## Tuning the band gap of Ge2SiN4 (I-42d) through the biaxial strain in the (001) plane

Here the task is to find which biaxial strain in the (001) plane gives Ge2SiN4 (I-42d) a band gap of 2.752 eV, within 0.020 eV, and PBEsol calculations in GPAW do the work. Now, runs can be done at -3.6, -2.4, -1.2 and 0 %, but not at any other setting.

We start at 0 %, which gives 2.477 eV. An extreme setting was tried first, and its value is too low. The search therefore moves to the remaining side, starting with −1.2 %, which yields 2.630 eV. From the last two runs, a straight line suggests about −2.2 %. So −2.4 % is next, being the nearest we have, and it comes out at 2.766 eV. That is within the tolerance of the target, so the search stops here.